The task is to determine the share of Cl replaced by F at which the density of KCl (rock salt) reaches 2.07 g/cm³, within 0.01 g/cm³. This is addressed by calculations with PET-OMAD-S in UPET. Calculations are available only at the following settings: 0, 25, 50, 75 and 100 %.

The first run, at 0 %, gives 2.04 g/cm³.

With the first run at the limit of the range giving too low a value, the remaining settings all lie on one side of it. Of these, 25 % is taken next. The result is 2.07 g/cm³. This meets the tolerance, and the search is complete after two runs.